# Search among crystals that contain titanium for a target phonon-limited resistivity at 300 K

The phonon-limited resistivity at 300 K of 11 crystals that contain titanium is calculated one by one with PBEsol in the unnamed code until one comes to 30.6 μΩ cm within 2.0 μΩ cm. The following values of Drude plasma energy come from earlier calculations on the candidates.

```
candidate         Drude plasma energy (eV)
TiTaAlMo (P4mm)                       3.15
Hf2TiC2N (P-3m1)                      5.16
Zr2TiN3 (P-3m1)                       7.31
TiTaCN (R3m)                          6.84
TiMoN (I-4m2)                         3.07
TiTa2N3 (Amm2)                        3.41
TiAl2Co (P4/mmm)                      4.44
TiVSi4 (F222)                         3.79
TiAl (WC type)                        4.70
HfTiSi3Ge (C2)                        5.32
YTiSn (P4/nmm)                        2.43
```

Earlier results for crystals that contain titanium show that those with a higher Drude plasma energy mostly have a lower phonon-limited resistivity at 300 K. This trend guides the choice of candidates, and it applies only to crystals that contain titanium.

A first calculation for YTiSn yields 61.1 μΩ cm. Too high: the search moves to a higher Drude plasma energy, choosing Hf2TiC2N (5.16 eV). The result is 11.1 μΩ cm. A straight line through the last two results puts the target at a Drude plasma energy of about 4.10 eV. TiVSi4 comes nearest among those left (3.79 eV) and gives 14.2 μΩ cm. The result falls short of the target. Next is TiTaAlMo, whose Drude plasma energy is lower at 3.15 eV, and it gives 30.3 μΩ cm. The search stops here, since this crystal meets the target. Total: four runs.